Which share of O replaced by S brings the density of LiO (P6_3/mmc) to 2.29 g/cm³, within 0.02 g/cm³, can be answered with PBE calculations in Quantum ESPRESSO 7.5, and that is what was done here. Keep in mind that the available settings are limited to 0, 25, 50, 75 and 100 %.

Starting at 50 %, the calculation yields 2.02 g/cm³. That is lower than wanted. To find out in which direction to move, a second run was done at 0 %, with the result 2.29 g/cm³. The result is within the tolerance, which ends the search after two runs.